For Si4Ge (C2/m), the volume per atom is to be brought to 21.32 Å³ within 0.01 Å³ by choosing the strain along [010] under uniaxial stress. Runs use SevenNet-l3i5 in SevenNet 0.13.0. No setting other than 0, +1, +2 and +3 % can be run.

The first run, at 0 %, gives 21.04 Å³.

The value so far is too low. Since stretching a crystal usually gives it more volume, the next setting is +2 %, on the side this points to. It gives 21.22 Å³.

A straight line through the last two runs reaches the target at about +3.1 %. The nearest available setting, +3 %, gives 21.32 Å³.

This is close enough, and the search ends.

For reference, the runs above in the order they were made.

<table>
<tr><th>strain (%)</th><th>volume per atom (Å³)</th></tr>
<tr><td>0</td><td>21.04</td></tr>
<tr><td>2</td><td>21.22</td></tr>
<tr><td>3</td><td>21.32</td></tr>
</table>